The target is a volume per atom of 11.25 Å³ for TiCo4Ge (P-6m2), within 0.05 Å³. I varied the pressure and calculated each setting with PBE in the unnamed code. The settings available to me are 0, 5, 10 and 20 GPa, and nothing in between.

At 0 GPa, the first result is 11.79 Å³. Right now the value is too high. Since pressure lowers the volume per atom, I moved to 10 GPa. The value there is 11.24 Å³. That is within the tolerance, so the search stops here.